Progress report: searching crystals that contain titanium for a chosen effective hole mass

Using PBE in VASP, we calculate the effective hole mass of 10 crystals that contain titanium one at a time until we find one at 0.4 mₑ, within 0.1 mₑ. For each candidate, the band gap is known from previous calculations, as listed below.

| candidate | structure | band gap (eV) |
|---|---|---|
| ZrTi3O8 | Cmmm | 1.92 |
| Mg2TiSnO6 | R3 | 3.05 |
| TiZnO3 | Pna2_1 | 2.81 |
| TiTl2CdTe4 | I-42m | 1.01 |
| PbTiO3 | P4mm | 1.92 |
| K2TiAs2 | Ibam | 0.34 |
| HfTi2Pb3O9 | P4mm | 1.77 |
| La2TiPbO6 | I4/m | 1.53 |
| Lu4Ti3O12 | R-3 | 2.65 |
| Hf3TiS8 | Pmm2 | 0.77 |

For crystals that contain titanium, previous results suggest that the band gap and the effective hole mass tend to rise together: a larger band gap mostly means a larger effective hole mass. The search makes use of this.

The search begins with TiTl2CdTe4, with an effective hole mass of 0.6 mₑ. That is too high, so the next candidate should have a smaller band gap. We chose Hf3TiS8, whose band gap is 0.77 eV, and it gives 0.4 mₑ. The result lies close enough to 0.4 mₑ, which makes this crystal the one we wanted. The search ended after two runs.